Finding the right biaxial strain in its plane for the effective hole mass of CuF2 (single layer)

To find the biaxial strain in its plane at which CuF2 (single layer) has an effective hole mass of 3.032 mₑ (within 0.010 mₑ), I did a series of r2SCAN runs with VASP 6.6.1. We can run at -1.2, 0, +1.2 and +2.4 %, but not at anything in between or beyond those.

A first calculation at 0 % came out at 3.105 mₑ. Since the result is above the target and one run says nothing about the direction, I ran a second calculation at -1.2 %, which came to 3.026 mₑ. That falls within the tolerance, so no further runs were needed. Interpolating between the runs, exactly 3.032 mₑ would be reached at about -1.11 %.